### Search over thickness of a film with (10-10) faces for a wanted minimum direct gap of ZnS (wurtzite)

Runs with LDA in GPAW were made to find the thickness of a film with (10-10) faces at which ZnS (wurtzite) had a minimum direct gap of 2.227 eV, within 0.005 eV. Calculations could be carried out only at 6.5, 9.7, 13 and 16.2 Å.

At 9.7 Å, the first run gave 2.272 eV.
The value was above the target. Since one run gave no direction, a second run followed at 16.2 Å, giving 2.227 eV.
This met the tolerance, and no further runs were needed. In total, two runs were made.